The search looks for the pressure that brings the band gap of BeTe (zinc blende) to 1.259 eV within 0.010 eV, using PBEsol+SOC calculations in GPAW 26.7.0. Crystal structures come from a prior relaxation with PBEsol. Only the settings 0, 2, 4 and 6 GPa are available for runs.

At 0 GPa, the first calculation gives 1.490 eV. The value from the first run, made at an end of the range, is too high. The settings left all lie on one side. The next run uses 4 GPa and yields 1.332 eV.

Drawing a straight line through the last two runs puts the target at about 5.8 GPa. The run at 6 GPa, nearest to it, gives 1.261 eV. With this result inside the tolerance, the search for 1.259 eV is complete.